### Pressure and the lattice parameter c of CaMg2Sb2 (P-3m1)

Calculations with LDA in CP2K 2026.2 show at which pressure the lattice parameter c of CaMg2Sb2 (P-3m1) comes to 7.28 Å, within 0.01 Å. The calculations can be done at 0, 1, 2 and 3 GPa only.

First, a run at 3 GPa. It gives 7.23 Å. The current result is too low. Because pressure usually shortens the lattice parameters, the search turned to 1 GPa, which gave 7.34 Å.

A straight line through the last two runs reaches the target at about 2.1 GPa. The nearest available setting is 2 GPa. It gives 7.28 Å. This is within the tolerance, and the search ends.